This search looks among 8 crystals that contain ruthenium for one with a maximum zone-centre phonon frequency without LO shift of 249.39 cm⁻¹, within 4.00 cm⁻¹. Candidates are calculated one by one with PET-OMat-S in UPET. We start from known values of the mean nearest-neighbour distance. Earlier calculations give them for all candidates, as listed below.

```
candidate  structure  mean nearest-neighbour distance (Å)
CoIrRu          I4mm                                 2.59
FeRu6Sb       P4/mmm                                 2.64
NiCuRu2          R3m                                 2.56
Co3Cu5Ru2      P-6m2                                 2.54
NiRuGe2       Pmc2_1                                 2.41
Co3RuSi8        Cmmm                                 2.34
Al3NiCuRu       P4mm                                 2.54
AlAgRhRu       F-43m                                 2.68
```

Earlier results for crystals that contain ruthenium show a trend. Those with a larger mean nearest-neighbour distance mostly have a lower maximum zone-centre phonon frequency without LO shift. We use this to guide the choice.

We start with Co3Cu5Ru2, which gives 274.70 cm⁻¹. This is too high, so the next candidate has a larger mean nearest-neighbour distance: CoIrRu, with 2.59 Å. It gives 251.04 cm⁻¹. This crystal meets the target. The search took two runs.